The search concerns 13 crystals that contain sulfur. The aim is to find one with a density of 5.03 g/cm³ ± 0.09 g/cm³, calculating the candidates one at a time with rev-vdW-DF2 in VASP 6.6.1.

The mean atomic mass of each candidate is already known and is listed below.

| candidate | structure | mean atomic mass (u) |
|---|---|---|
| GeSnSe2S2 | P3m1 | 68.9 |
| TaMo3Se3S5 | P3m1 | 72.2 |
| Hf2TeSe2S | P3m1 | 112.4 |
| WSeS | P-6m2 | 98.3 |
| Mn2TeSeS2 | P2/m | 63.4 |
| ZrHf2S6 | P-3m1 | 71.2 |
| TiVSe3S | P3m1 | 61.3 |
| Mo4Te2SeS5 | P3m1 | 73.2 |
| PtSnS4 | P3m1 | 73.7 |
| ZrWSnS6 | P3m1 | 65.1 |
| PtGe3Se2S2 | Imm2 | 79.4 |
| Ge6Sn2Se7S | Cm | 78.6 |
| Cd8Te2Se3S3 | P4mm | 93.0 |

Earlier results for crystals that contain sulfur show that those with a higher mean atomic mass mostly have a higher density. This guides the choice.

Starting with Cd8Te2Se3S3, the result is 6.52 g/cm³.

The value lies above the target. Next comes ZrHf2S6, which has a lower mean atomic mass, namely 71.2 u, and gives 5.35 g/cm³.

A straight line through the last two results puts the target at a mean atomic mass of about 65.2 u. Of the remaining candidates, ZrWSnS6 is nearest, with 65.1 u. It gives 5.17 g/cm³.

To bring the value down, a candidate with a lower mean atomic mass is taken: Mn2TeSeS2, at 63.4 u. The result is 5.30 g/cm³.

The value for Mn2TeSeS2 went against the rule of thumb, away from the target. This shows that the mean atomic mass does not account for everything. The search carries on. To bring the value down, a candidate with a lower mean atomic mass is taken: TiVSe3S, at 61.3 u. The result is 5.10 g/cm³.

This crystal fulfils the condition. The search ends after five runs.